The mean nearest-neighbour distance of Sr3BiAs (Pm-3m) as a function of the pressure

Using r2SCAN in VASP 6.6.1, we seek the pressure for which the mean nearest-neighbour distance of Sr3BiAs (Pm-3m) comes to 3.05 Å, allowing a tolerance of 0.01 Å. Only the settings 0, 1.5, 3 and 4.5 GPa were available for the calculations, and any answer must be drawn from them.

The first run, at 0 GPa, gives 3.17 Å. The value so far was too high. Because pressure usually brings the atoms closer together, the next run used 3 GPa, which gave 3.08 Å. The straight line through the two latest points crosses the target at about 4.0 GPa, and the nearest available setting, 4.5 GPa, yields 3.05 Å. That is close enough to the target of 3.05 Å, and the search is complete after three runs.